For SiGe (zinc blende), where does the band gap hit 1.31 eV, to within 0.06 eV, as we vary the thickness of a hydrogen-capped film with (110) faces? We find out with r2SCAN in VASP 6.6.1. What we have to work with is a fixed set of settings, namely 3.9, 5.9, 7.8 and 9.8 Å.

First we try 7.8 Å. That gives 1.48 eV. We're too high, and we need a second point to see the trend, so we run at 5.9 Å. The result is 1.78 eV.

The last step moved us away from the target, so the next run is at 9.8 Å, on the other side. It gives 1.31 eV. That is within the tolerance of the target, so the search stops here.